## Finding the biaxial strain in the (010) plane that gives Cs2PdI2F4 (C2/m) a chosen minimum direct gap

Calculations with GLLB-SC in GPAW are used to find out at which biaxial strain in the (010) plane the minimum direct gap of Cs2PdI2F4 (C2/m) equals 1.871 eV, within 0.020 eV. The structures were not relaxed with the same method: that step was done earlier with PBE. Only the following settings are available for runs: -1.2, 0, +1.2 and +2.4 %.

We begin at 0 % and obtain 1.658 eV.

Too low, but a single point says nothing about the slope. We therefore run at +2.4 %, which gives 1.875 eV. We have reached the target of 1.871 eV within the tolerance, which ends the search.